**Finding the strain along [0001] under uniaxial stress that gives Cu2TeSe (P-6m2) a chosen uniaxial stress**

We want to know at which strain along [0001] under uniaxial stress the uniaxial stress of Cu2TeSe (P-6m2) reaches 0.775 GPa, within 0.090 GPa. We answer this with PBEsol calculations in the unnamed plane-wave code. Runs are available at -1.6, -0.8, +0.8 and +1.6 % and at no other settings.

At -1.6 %, the starting point, the calculation yields -1.175 GPa. The value obtained so far is too low. Since more stretching needs more tensile stress, the next run uses -0.8 %, which gives -0.559 GPa. At +0.8 %, the available setting closest to the linear estimate of +0.93 % from the last two runs, the result is 0.506 GPa. The last step went the right way but not far enough, so the next run is at +1.6 %, further on. It gives 0.948 GPa. Since +0.8 % and +1.6 % are neighbours among the available settings and the target of 0.775 GPa lies between their results, there is nothing further to try. Neither result is within the tolerance. The nearer one belongs to +1.6 %, at 0.948 GPa. Interpolating linearly between them, the target would be met at roughly +1.29 %.